## How the share of N replaced by As is chosen to give GaAlN2 (P3m1) a wanted mean nearest-neighbour distance

The task is to find the share of N replaced by As at which GaAlN2 (P3m1) has a mean nearest-neighbour distance of 2.0245 Å, within 0.0200 Å. For this, calculations are made with PET-OMAD-S in UPET 0.3.1. Calculations can be run only at the following settings: 0, 33.3, 50, 83.3 and 100 %.

First, the calculation is run at 100 %, giving 2.4538 Å. A value that is too high was found at the first setting, which lies at the edge of the available range. All remaining candidates are on one side of it. 50 % is therefore chosen, and the result is 2.0663 Å. The last step went in the right direction but not far enough. The next run is therefore made further on, at 0 %, and gives 1.9098 Å. By a linear estimate through the last two points, about 37 % would be needed. The run is therefore made at 33.3 %, the nearest available setting, and gives 2.0153 Å. This is within the tolerance, so the search is complete.